Setting the mean nearest-neighbour distance of TaNbB2 (Amm2) by adjusting the strain along [100] under uniaxial stress

This page records a search for the strain along [100] under uniaxial stress at which the mean nearest-neighbour distance of TaNbB2 (Amm2) comes to 2.1791 Å, with a tolerance of 0.0020 Å. All runs use PET-MAD-S 1.6 in UPET 0.3.1. Any answer must be taken from the settings that can actually be run, which are 0, +1, +2 and +3 %.

The search begins with a run at 0 %, giving 2.1490 Å.

So far the result is too low, and we know that stretching a crystal usually moves its atoms apart. That points to +1 % as the next setting. It gives 2.1605 Å.

The linear estimate based on the last two results is about +2.6 %, so the next run is at +3 %, the nearest available setting. It gives 2.1801 Å.

That is close enough to the target of 2.1791 Å, and the search stops after three runs.

The table below lists every run described above, in the order they were carried out.

\begin{tabular}{lr}
\hline
strain (\%) & mean nearest-neighbour distance (Å) \\
\hline
0 & 2.1490 \\
1 & 2.1605 \\
3 & 2.1801 \\
\hline
\end{tabular}